At which thickness of a film with (11-20) faces does the band gap of MgZnO2 (R3m) reach 2.043 eV, within 0.001 eV? We answer this with PBE calculations in Quantum ESPRESSO. We can only run the calculations at 4.9, 6.5, 8.2 and 9.8 Å.

A first calculation at 6.5 Å returns 2.040 eV. That is too low. We need a second point to see the trend and choose 4.9 Å. The result is 2.043 eV. The result meets the tolerance. We stop here.